**Screening crystals of three elements for a target mean nearest-neighbour distance**

Which of 14 crystals of three elements has a mean nearest-neighbour distance of 2.3619 Å, to within 0.0300 Å? To answer this, candidates are calculated one after another with r2SCAN+D3(BJ)-ATM, using the unnamed code.

The search can draw on the mean atomic mass, which is known for each candidate and listed below.

| candidate | structure | mean atomic mass (u) |
|---|---|---|
| LaAuSn | P6_3mc | 152 |
| MgSnO2 | Imma | 44 |
| In4AsP3 | P3m1 | 78 |
| GaCuO2 | R-3m | 41 |
| GaInTe3 | Cmc2_1 | 113 |
| Ga3Sb2P | Imm2 | 81 |
| BaSnS2 | P2_1/c | 80 |
| Zn3CdS4 | P-43m | 55 |
| MgTiO3 | P4mm | 24 |
| Nb4CN3 | P-6m2 | 53 |
| Sn2Sb2O7 | Fd-3m | 54 |
| YAl3O6 | R3 | 27 |
| SiGeO4 | P-42_1m | 27 |
| Zr2CN | P4/mmm | 52 |

Within crystals of three elements, earlier results suggest that the mean nearest-neighbour distance is mostly larger where the mean atomic mass is higher. The candidates are chosen with this in mind.

The first candidate is In4AsP3, whose mean nearest-neighbour distance comes out as 2.5613 Å.

Since the value exceeds the target, the next candidate was chosen with a lower mean atomic mass. This is Sn2Sb2O7, at 54 u, and the result was 2.1119 Å.

The last two results, taken on a straight line, point to a mean atomic mass of approximately 67 u. This is best matched among the remaining crystals by Zn3CdS4, with 55 u. The result was 2.3601 Å.

As this agrees with the target of 2.3619 Å, the crystal in question is the one sought, found after three runs.